# Searching films that contain bismuth for a given ionisation energy

This search looks for a crystal with an ionisation energy of 3.6 eV, within 0.1 eV, among 10 films that contain bismuth. The ionisation energy is calculated with HSE06 in the unnamed code, one candidate at a time. Before these calculations, the structures had been relaxed with r2SCAN.

Each candidate has a band gap from earlier calculations. These values are collected in the following table.

```
candidate         crystal structure    film  band gap (eV)
In3BiS6(010)                 P2_1/m   3.9 Å            2.8
InBiS2(010)                  P2_1/m  11.1 Å            0.9
LaNiBi(110)            half-Heusler   7.0 Å            0.3
Sr2Ca2BiSbO(100)               I4mm   9.5 Å            0.4
BiAsSe(110)                    Pnma   3.5 Å            0.8
MoBiF6(10-10)                   R-3   4.9 Å            3.2
Na3Bi(110)                    Fm-3m  10.8 Å            0.2
Sc2BiP(11-20)              P6_3/mmc   5.7 Å            0.3
Ga4CdBi4S(010)                  R3m   6.6 Å            0.7
Ba2FeBiO6(110)                Fm-3m   5.8 Å            2.3
```

Earlier results cover films that contain bismuth. They show that a larger band gap mostly comes with a higher ionisation energy. The workflow uses this to pick candidates. Candidate one is Ga4CdBi4S(010). It yields 4.6 eV. The value is too high. LaNiBi(110) is calculated next, because its band gap of 0.3 eV is smaller. The result is 3.6 eV. This is the crystal the search was looking for. It was found after two runs.